**Finding a wanted volume per atom among crystals that contain scandium**

Which of 11 crystals that contain scandium has a volume per atom of 31.29 Å³, within 1.00 Å³? We calculate the volume per atom one candidate at a time with PBE in the unnamed code.

Here are the candidates together with their known mean atomic mass.

```
candidate	mean atomic mass (u)
Sc3Cr (Fm-3m)	46.72
Na3Sc (P4/mmm)	28.48
Y3Sc (Cu3Au type)	77.92
ScGa3N2 (P4mm)	47.02
Sc2ZrN3 (P6/mmm)	37.19
Sc3H2 (P-3m1)	27.38
Ba3Sc (Cu3Au type)	114.24
Cs3Sc2Hf (P6/mmm)	111.19
ScTa2 (P6/mmm)	135.62
ScGaTe3 (R-3m)	99.50
ScAl3As4 (P-6m2)	53.20
```

In earlier results for crystals that contain scandium, mean atomic mass and volume per atom mostly rise together: a higher mean atomic mass tends to mean a larger volume per atom. Our first calculation is for ScAl3As4, and it gives a volume per atom of 21.91 Å³. The value falls short, so we look for a higher mean atomic mass. Y3Sc has 77.92 u and gives 30.38 Å³. This crystal is the one we were looking for, and the search stops here.